Matching a wanted mean nearest-neighbour distance within a set of crystals that contain nickel

Among 12 crystals that contain nickel, one was sought whose mean nearest-neighbour distance came to 2.4260 Å, to within 0.0100 Å. The candidates were calculated one by one with optB88-vdW, using SIESTA. The values of the mean atomic mass, known in advance for each candidate, are collected below.

```
candidate          mean atomic mass (u)
Ni2Pd4Sn3 (Amm2)                   99.9
TiAlNi2 (Heusler)                  48.1
CoNiSi4 (P4/mmm)                   38.3
NiRu3Si3Ge (Pm)                    64.8
NbAl2Ni9 (P4/mmm)                  56.3
In2Ni3Sn2 (C2/m)                   91.9
La2GaNi2As (Imm2)                  90.0
NiSBr (Pmmn)                       56.9
NiPt3Si3Ge (Pm)                   100.1
Ni2AgSn (Heusler)                  86.0
NiPdPtSi6 (Imm2)                   58.7
Co3NiSi3Ge (Pm)                    49.0
```

For crystals that contain nickel, earlier work had found that the mean nearest-neighbour distance tended to be larger when the mean atomic mass was higher. This served as a guide in choosing candidates. For Ni2Pd4Sn3, the first candidate, the mean nearest-neighbour distance was 2.6438 Å. As the value was above the target, NiRu3Si3Ge was calculated next, having a lower mean atomic mass, 64.8 u. It gave 2.4212 Å. With this, the crystal in question had been found, and the search concluded.